For Li2AuGe (F-43m) we are looking for the pressure that gives a mean nearest-neighbour distance of 2.6563 Å, with a tolerance of 0.0030 Å. The calculations use PBE in GPAW 26.7.0. Keep in mind that runs are possible only at 0, 1.5, 3 and 4.5 GPa, and at no other setting.

At 0 GPa, our first calculation comes out at 2.7082 Å.

The result is too high. It helps to recall that pressure usually brings the atoms closer together. Following that, we try 3 GPa, which gives 2.6705 Å.

If we draw a straight line through the last two points, it hits the target near 4.1 GPa. So we run at 4.5 GPa, the closest available setting, and get 2.6543 Å.

That is within the tolerance of the target, so the search ends here.

Here are all the runs described above, in the order they were made.

| pressure (GPa) | mean nearest-neighbour distance (Å) |
|---|---|
| 0 | 2.7082 |
| 3 | 2.6705 |
| 4.5 | 2.6543 |